Which of 9 crystals that contain niobium has a Young's modulus of 136.44 GPa, within 10.00 GPa? We answer this by calculating the Young's modulus with PET-MAD-S 1.6 in UPET, one candidate after the other.

The table below lists the formation energy of every candidate, as known from earlier calculations.

| candidate | structure | formation energy (eV/atom) |
|---|---|---|
| NbWSi2Ge2 | P4mm | -0.20 |
| NbGe2 | I4/mmm | -0.22 |
| SrTaNb2C6 | Cm | -0.05 |
| TaNbMo3 | Cm | -0.10 |
| Zr3Nb2C5 | I4/mmm | -0.90 |
| Zr4HfNb2N7 | C2/m | -1.73 |
| NbPtMo2 | P4_2/mmc | -0.23 |
| Nb2V3C5 | I4/mmm | -0.57 |
| TiNbAl6 | P4/mmm | -0.45 |

In earlier results for crystals that contain niobium, the Young's modulus has mostly been lower where the formation energy is higher, so the formation energy serves as a guide for picking candidates.

For the first candidate, SrTaNb2C6, the calculation gives 116.45 GPa.

Too low, so we choose a lower formation energy. The next candidate is NbWSi2Ge2 (-0.20 eV/atom), which gives 340.67 GPa.

From a straight line through the last two points, the target should lie near a formation energy of -0.06 eV/atom. Among the remaining candidates, TaNbMo3 (-0.10 eV/atom) is closest, and it yields 206.00 GPa.

At this point the search has run out of useful candidates. Based on what we have computed and on the rule we followed, the wanted crystal should have its formation energy somewhere between -0.10 eV/atom and -0.05 eV/atom. None of the remaining candidates does. The closest we came was SrTaNb2C6, with 116.45 GPa.